### Searching oxygen vacancies for a wanted defect formation energy

The question was which of these 12 oxygen vacancies has a defect formation energy of 4.405 eV, give or take 0.100 eV. I ran the candidates one by one with PBEsol in VASP 6.6.1. These are the maximum shifts of a host atom from earlier calculations, one per candidate.

```
candidate     crystal structure                                               defect  max. shift of a host atom (Å)
Ca3SnO                    Pm-3m                          O vacancy, cell of 34 atoms                          0.066
HfTiAl4O10                 Amm2  O vacancy (next to 3 Al and 1 Ti), cell of 47 atoms                          0.074
Sr2HfSnO6                  I4/m            O vacancy (6-fold site), cell of 29 atoms                          0.273
Mg3Zn2O5                   C2/m  O vacancy (next to 5 Mg and 1 Zn), cell of 29 atoms                          0.466
Nb2CO                      R-3m                          O vacancy, cell of 27 atoms                          0.184
Li3CrO4                  Pmn2_1            O vacancy (site 3 of 3), cell of 31 atoms                          0.617
AlGaIn2O6                 P-6m2  O vacancy (next to 1 Ga and 3 In), cell of 29 atoms                          0.159
Zr3HfO8                    Pmm2            O vacancy (site 3 of 6), cell of 23 atoms                          0.094
ScGa2InO6                  P3m1           O vacancy (next to 4 Ga), cell of 29 atoms                          0.354
HfSi2SnO8                 I-4m2            O vacancy (3-fold site), cell of 35 atoms                          0.538
LiAl4Cu3O8                   C2            O vacancy (site 1 of 4), cell of 31 atoms                          0.811
Ba2LaTlCu2O7               Pmm2            O vacancy (site 4 of 4), cell of 25 atoms                          0.647
```

Earlier results help here. For oxygen vacancies, those with a larger maximum shift of a host atom mostly show a lower defect formation energy. So the maximum shift of a host atom guides the search.

1. The first run was for the O vacancy in Nb2CO. It gave a defect formation energy of 3.014 eV.
2. The result was below the target. So I went to a smaller maximum shift of a host atom and chose the O vacancy in Ca3SnO (0.066 Å). That gave 6.774 eV.
3. From the last two results, a linear estimate suggests a maximum shift of a host atom of about 0.140 Å. So I ran the O vacancy in AlGaIn2O6, whose maximum shift of a host atom of 0.159 Å is closest. That gave 4.455 eV.

This one fits, so I stopped here.